Calculations with PET-OMat-S, done in UPET, are used to find the biaxial strain in the (0001) plane at which the volume per atom of SiC (P6_3mc) comes to 10.19 Å³, within a tolerance of 0.02 Å³. For reference, the available settings are -2.4, -1.6, -0.8 and 0 %, and no others.

A first run is made at -0.8 %. The result is 10.34 Å³.

So far the result is too high, and stretching a crystal usually gives it more volume. The search therefore continues with -1.6 %, and the value becomes 10.19 Å³.

With this, the target of 10.19 Å³ is reached within the tolerance, and no further runs are needed.